## Solving for strain along [100] under uniaxial stress: the uniaxial stress of Sn2SeS (P4/mmm)

For Sn2SeS (P4/mmm), we search for the strain along [100] under uniaxial stress at which the uniaxial stress equals −0.619 GPa within 0.070 GPa. All runs use PBE in VASP. Runs are possible at -1.6, -0.8, +0.8 and +1.6 %, and at no other setting.

We start at −0.8 % and obtain −0.472 GPa. The current result is too high. We use the fact that more stretching needs more tensile stress and choose −1.6 % as the next setting. This run gives −0.811 GPa. The search ends without a match. Settings −1.6 % and −0.8 % lie next to each other and enclose the target −0.619 GPa, yet both miss the tolerance. We report −0.8 % as the closest, at −0.472 GPa, and estimate by linear interpolation that the target corresponds to about −1.15 %.